The strain along [0001] under uniaxial stress at which the volume per atom of Zr4WC5 (R-3m) reaches 12.611 Å³, within 0.009 Å³, was determined from CHGNet 0.3.0 calculations performed with the chgnet package. The available settings are restricted to -1.2, 0, +1.2 and +2.4 %.

A first run at 0 % gave 12.536 Å³. The value obtained so far was too low. Since stretching a crystal usually gives it more volume, the search moved to +1.2 %, which gave 12.584 Å³. Linear estimation from the last two runs gives approximately +1.9 %. The calculation was therefore performed at +2.4 %, the nearest setting available, and gave 12.629 Å³. Although the target of 12.611 Å³ is bracketed by the results for the neighbouring settings +1.2 % and +2.4 %, both deviate from it by more than the tolerance. The best agreement is found for +2.4 %, with 12.629 Å³. By linear interpolation, the target would be reached at roughly +1.9 %.